### Determination of the biaxial strain in its plane that yields a prescribed film height in SnTeSe (single layer)

A sequence of runs with LDA in CP2K 2026.2 is carried out to identify the biaxial strain in its plane at which the film height of SnTeSe (single layer) equals 9.59 Å within 0.03 Å. The settings considered here are restricted to 0, +1, +2 and +3 %.

Starting at 0 %, the calculation gives 9.88 Å. The first calculation used the setting at one end of the range and gave a value above the target. The search was accordingly restricted to the remaining side, where +2 % yielded 9.65 Å.

The previous step fell short in the right direction. The next run is therefore made at +3 %, giving 9.50 Å. Between the neighbouring settings +2 % and +3 %, the computed values pass the target of 9.59 Å, but neither is within the tolerance. The smallest deviation is found for +2 %, at 9.65 Å. Interpolating linearly between the two gives an estimate of about +2.4 % for the target.

For reference, the runs discussed above are collected in the table below in the sequence in which they were carried out.

```
strain (%)  height (Å)
0                 9.88
2                 9.65
3                 9.50
```